## Candidates among crystals of space group R-3m for a specified elastic constant C44

Question: which of 10 crystals of space group R-3m reaches an elastic constant C44 of 10 GPa, within 1 GPa? I compute candidates one by one using PBE+D3(BJ) in the unnamed code. For each candidate, the formation energy is already known from earlier calculations:

| candidate | formation energy (eV/atom) |
|---|---|
| Sb2Te3 | -0.1264 |
| MnPbI4 | -0.8278 |
| Sb2Se3 | -0.2717 |
| V2Mo2O11 | -1.9953 |
| Bi2Te3 | -0.2321 |
| CdPbI4 | -0.8944 |
| MgCl2 | -2.0136 |
| Nb2Mo2O11 | -2.2697 |
| Ta2W2O11 | -2.4551 |
| GaS | -0.7311 |

I rely on a trend from earlier results for crystals of space group R-3m: those whose formation energy is higher mostly have an elastic constant C44 that is higher.

The search begins with MnPbI4, with an elastic constant C44 of 6 GPa.

Below the target, so the next candidate should have a higher formation energy. GaS, at -0.7311 eV/atom, gives 10 GPa.

This crystal meets the target, which ends the search after two runs.